The task is to find which of 9 crystals of four elements has a minimum direct gap of 0.88 eV, within 0.04 eV. We calculate the minimum direct gap for one candidate at a time with rev-vdW-DF2 in VASP.

From earlier calculations we already know the mean nearest-neighbour distance of every candidate. The values are collected here:

\begin{tabular}{lrr}
\hline
candidate & structure & mean nearest-neighbour distance (Å) \\
\hline
Ga3InSe3S & P3m1 & 2.494 \\
ZrHfSnSe6 & P3m1 & 2.703 \\
WMoSeS3 & Pm & 2.431 \\
Pb8Te3Se4S & Pm & 3.046 \\
Ge2Sb4Te7Se & Cm & 2.948 \\
Sc3GeSbSe7 & P3m1 & 2.706 \\
ScGeBiTe4 & R3m & 2.957 \\
ZrHfSn2S8 & Pm & 2.549 \\
TiN2O6F2 & P-3m1 & 1.416 \\
\hline
\end{tabular}

Earlier results for crystals of four elements show that those with a larger mean nearest-neighbour distance mostly have a smaller minimum direct gap. We use this to guide the choice.

First we calculate ScGeBiTe4 and get 0.81 eV. To bring the result up, we choose Ge2Sb4Te7Se, whose mean nearest-neighbour distance of 2.948 Å is smaller. Its result is 0.27 eV. The result for Ge2Sb4Te7Se breaks the rule of thumb, a reminder that the mean nearest-neighbour distance is not the only factor. The search continues. Since the result is too low, the next candidate should have a smaller mean nearest-neighbour distance. We take WMoSeS3 (2.431 Å) and get 1.54 eV. Fitting a straight line to the last two results gives a mean nearest-neighbour distance of about 2.700 Å. The best match left is ZrHfSnSe6 (2.703 Å), which comes out at 0.87 eV. With this result, the crystal we were after has been found.